The aim of this search is to find the pressure at which the lattice parameter a of GeSnTeS (P4/mmm) reaches 4.02 Å, within 0.01 Å. The question is answered with LDA calculations in CP2K 2026.2. Only the settings 0, 1, 2 and 3 GPa are available for the runs.

Starting at 0 GPa, the calculation returns 4.08 Å. So far the value is too high. Since pressure usually shortens the lattice parameters, the next setting should lie on the side that corrects this, and 2 GPa was chosen. It gave 4.04 Å. By a linear estimate from the two most recent runs, the target lies at about 3.0 GPa. The calculation at the nearest available setting, 3 GPa, gives 4.02 Å. With this result the target of 4.02 Å is met within the tolerance, and the search ends.